I want the shear strain between [110] and [001] at which Ge (diamond) has a mean nearest-neighbour distance of 2.448 Å, to within 0.001 Å. The runs are HSE06 calculations in the unnamed code. Runs are possible at 0, +1.2, +2.4 and +3.6 % only, so I have to work with those points.

Starting point: +1.2 %, giving 2.455 Å. That is too high, and one run does not tell me which way to move, so I try 0 % next. It gives 2.462 Å.

Drawing a straight line through the last two results, I expect the target near +2.4 %. I run the closest setting, +2.4 %, and get 2.448 Å. That is inside the tolerance, and I need no further runs.

I list the runs above again in the table, in the order in which they were made.

```json
[
  {"strain (%)": 1.2, "mean nearest-neighbour distance (Å)": 2.455},
  {"strain (%)": 0, "mean nearest-neighbour distance (Å)": 2.462},
  {"strain (%)": 2.4, "mean nearest-neighbour distance (Å)": 2.448}
]
```